For CoCuSn4 (P4/mmm), the density of states near the Fermi level depends on thickness of a film with (101) faces. The aim is a value of 0.342 states/eV per atom, within 0.004 states/eV per atom. The calculations are done with HSE06 in the unnamed code. Before these calculations, the structures were relaxed. The method for that step was r2SCAN. The settings at which a calculation may be performed are restricted to 3.6, 7.2, 10.8 and 14.4 Å.

The first result is 0.354 states/eV per atom. It comes from the run at 7.2 Å. This is too high. One run does not show which way to go. So the second run is at 10.8 Å. It gives 0.345 states/eV per atom. The value is close enough to the target. No further runs are needed.